Among 11 crystals of space group Pmm2, the aim is a bulk modulus of 92 GPa within 5 GPa. Candidates are calculated one after another with PBEsol in VASP. From earlier calculations, the volume per atom of every candidate is already known, as listed below.

```
candidate,volume per atom (Å³)
Ag3Sb,18.839
AlIn5As4P2,26.261
MgHgTeSe,30.607
Au3Sb,19.104
TaNbN2,10.652
ScCuTeS,20.657
ZrHfTeO3,17.796
Mg2ScTa,20.117
YCuTeO,20.344
CoCu3,11.113
In4SbAs3,29.776
```

Among crystals of space group Pmm2, a larger volume per atom has mostly gone with a lower bulk modulus in earlier results, and the search uses this as a guide.

Starting with Mg2ScTa, the calculation gives 74 GPa.

Too low. Moving to a smaller volume per atom, the next choice is Ag3Sb (18.839 Å³), which yields 95 GPa.

That is close enough to 92 GPa, so the search stops after two runs.